# Looking through crystals of two elements for a given elastic constant C33

Using PBEsol in VASP, we calculate the elastic constant C33 of 9 crystals of two elements one at a time until one comes to 462 GPa, within 20 GPa. From earlier calculations, the volume per atom of each candidate is already known, and the table below lists these values.

```
candidate,volume per atom (Å³)
WN (NiAs type),10.0
SiSn2 (I4_1/amd),22.9
Ag2O (CdI2 type),13.7
VN (NiAs type),8.4
Al3Ag (R-3m),16.3
In2Pd (P4/mmm),20.8
Al2Cu (CdI2 type),14.4
GaRu (CsCl type),13.4
Hf2Pd (I4/mmm),18.7
```

Within crystals of two elements, earlier results show the volumes per atom and elastic constants C33 mostly moving in opposite directions, with a larger volume per atom usually meaning a lower elastic constant C33. This is what guides our choice. Starting with WN, we get 528 GPa. The value is too high. Ag2O has a larger volume per atom, namely 13.7 Å³, so it comes next, giving 218 GPa. That is too low, so next comes a crystal with a smaller volume per atom: GaRu, whose volume per atom is 13.4 Å³. It gives 399 GPa. No untried candidate has a volume per atom between 10.0 Å³ and 13.4 Å³, which is where the results so far and the search rule place the wanted crystal. The search therefore closes here, after three runs, with GaRu's 399 GPa as the closest result.